### Searching crystals of three elements for a wanted band gap

Task: among 9 crystals of three elements, find one with a band gap of 1.052 eV, within 0.100 eV. Each candidate is calculated separately with LDA in PySCF. Before these calculations, the structures had been relaxed with another method, PBE. The mean atomic mass of each candidate is already known and is listed below:

| candidate | mean atomic mass (u) |
|---|---|
| GaAlN2 (P3m1) | 31.18 |
| LiInO2 (P-6m2) | 38.44 |
| BaZrO3 (cubic perovskite) | 55.31 |
| In2SbAs (Pmm2) | 106.58 |
| MoSiGe (I4mm) | 65.55 |
| GaIn3P4 (P-43m) | 67.26 |
| YAlO3 (R-3c) | 32.78 |
| Ta2SiGe (Pmmm) | 115.65 |
| Cs2SnCl6 (Fm-3m) | 66.36 |

The choice is guided by earlier results for crystals of three elements, where a smaller band gap is mostly found together with a higher mean atomic mass.

1. The search begins with Cs2SnCl6, whose band gap is 2.375 eV.
2. With the value above the target, In2SbAs is chosen for its higher mean atomic mass of 106.58 u. It yields 0.000 eV.
3. That is too low, so the next candidate should have a lower mean atomic mass: GaIn3P4, with 67.26 u. It gives 0.363 eV.

No untried candidate has a mean atomic mass between 66.36 u and 67.26 u, which is where the results so far and the search rule place the wanted crystal. With that, the search is over after three runs. The nearest value came from GaIn3P4: 0.363 eV.